Among crystals that contain niobium, a crystal with the wanted volume per atom

Out of 11 crystals that contain niobium, we want the one with a volume per atom of 13.97 Å³ within 0.20 Å³. The volume per atom comes from r2SCAN calculations in the unnamed plane-wave code, done candidate by candidate.

Below is the mean atomic mass of each candidate, known before the search starts.

\begin{tabular}{lrr}
\hline
candidate & structure & mean atomic mass (u) \\
\hline
Ta3Nb2N5 & P-6m2 & 79.87 \\
NbVC & P3m1 & 51.95 \\
Ta3NbC2 & P3m1 & 109.96 \\
NbAl5Ni4 & P4/mmm & 46.26 \\
HfTiNb3Ru5 & Pm & 101.04 \\
NbVCS & R3m & 46.98 \\
LiNbO3 & C2/c & 29.57 \\
TiNbC2 & R-3m & 41.20 \\
HfTiNbVO8 & Cm & 41.52 \\
HfNb & Cm & 135.70 \\
Nb3Al5Co4 & Pm & 54.11 \\
\hline
\end{tabular}

To pick candidates we lean on earlier results for crystals that contain niobium: those with a higher mean atomic mass mostly have a larger volume per atom.

The first candidate is Ta3Nb2N5. Its volume per atom comes out as 10.81 Å³. Too low. The next candidate is Ta3NbC2, with a higher mean atomic mass of 109.96 u, and it gives 13.88 Å³. The result lies within the tolerance, so this crystal is the one we wanted.